Tuning the density of WMoO6 (P4mm) by pressure

The goal is a density of 5.472 g/cm³ for WMoO6 (P4mm), within 0.030 g/cm³. We vary the pressure and calculate with PBE in GPAW. Calculations are available only at 0, 3, 6 and 9 GPa.

Run one uses 0 GPa and gives 5.402 g/cm³. So far the value is too low. The next setting is 3 GPa, chosen because pressure raises the density. It gives 5.558 g/cm³. Between the neighbouring settings 0 GPa and 3 GPa, the result passes through the target of 5.472 g/cm³. Neither setting is within the tolerance. The nearest result is 5.402 g/cm³ at 0 GPa. By linear interpolation, the target would be reached at about 1.3 GPa.